# Finding the thickness of a film with (010) faces that gives FeCoB2 (Amm2) the desired net spin moment per atom

The search described below seeks the thickness of a film with (010) faces at which FeCoB2 (Amm2) has a net spin moment per atom of 0.461 μB, within 0.008 μB, with every run done with PBE in GPAW 26.7.0. Runs are available at 4.3, 5.7, 7.2 and 8.6 Å and at no other settings, which means the setting in question can only be one of these.

The initial run is made at 8.6 Å and gives 0.399 μB.
With the first run placed at an extreme setting and its result too low, the remaining choices all lay on one side of it. The search therefore continued with 7.2 Å, and the result there was 0.438 μB.
The result moved toward the target without reaching it, so the search goes on to 5.7 Å, where the value is 0.457 μB.
This lies within the tolerance, so the search ends here after three runs.